I looked among 13 films that contain aluminium for an ionisation energy of 5.352 eV, within 0.040 eV. The ionisation energy was calculated for one candidate after another, with PBEsol in GPAW.

For each candidate, the mean nearest-neighbour distance is already known from earlier calculations. I collect these values in the following table.

| candidate | crystal structure | film | mean nearest-neighbour distance (Å) |
|---|---|---|---|
| Al3AsP2(11-20) | P3m1 | 5.9 Å | 2.36 |
| Al5InAs6(010) | Cm | 6.1 Å | 2.47 |
| SrAl2Si2(11-20) | P-3m1 | 4.2 Å | 2.59 |
| AlAgSeS(010) | Cc | 4.1 Å | 2.34 |
| InAlN2(11-20) | P3m1 | 8.3 Å | 1.92 |
| Al3As2P(010) | Imm2 | 6.0 Å | 2.40 |
| AlN(110) | zinc blende | 4.6 Å | 1.83 |
| Al5AsP4(100) | Imm2 | 7.8 Å | 2.35 |
| ZnAlSbTe(11-20) | R3m | 8.7 Å | 2.61 |
| AlInO3(11-20) | R3m | 8.1 Å | 1.90 |
| LiAlS2(11-20) | R3m | 9.4 Å | 2.23 |
| Al3AsPN(11-20) | P3m1 | 5.5 Å | 2.12 |
| AlInSbAs(11-20) | P3m1 | 8.7 Å | 2.54 |

For films that contain aluminium, earlier results indicate that a larger mean nearest-neighbour distance mostly goes with a smaller value of ionisation energy, and I chose the candidates with this in mind. A first run for AlAgSeS(010) gives 6.133 eV. Since the result is too high, the next candidate has a larger mean nearest-neighbour distance. I chose ZnAlSbTe(11-20) (2.61 Å), which gives 5.047 eV. The linear estimate from the last two results is a mean nearest-neighbour distance of about 2.53 Å. Among the remaining crystals, AlInSbAs(11-20) with 2.54 Å is nearest, and its result is 5.092 eV. That is too low, so I turned next to a crystal with a smaller mean nearest-neighbour distance: Al3As2P(010), whose mean nearest-neighbour distance is 2.40 Å. It gives 5.554 eV. A straight line through the last two results puts the target at a mean nearest-neighbour distance of about 2.46 Å. Of the remaining candidates, Al5InAs6(010) comes closest (2.47 Å), and it gives 5.344 eV. So this is the crystal that the search was meant to find, reached after five runs.